The aim of this part was to find the pressure at which the lattice parameter a of AlB5N6 (Amm2) reached 6.1440 Å, within 0.0200 Å. To answer this, calculations were run with rev-vdW-DF2 in VASP 6.6.1. Because runs were possible at 0, 1, 2 and 4 GPa only, the search was restricted to this set of settings.

A first run was made at 0 GPa. It gave 6.4210 Å. At this point the value was too high. From physics, pressure usually shortens the lattice parameters. Following this, 2 GPa was run next and gave 6.1375 Å. This met the target: at 2 GPa, the value was 6.1375 Å, after two runs in total.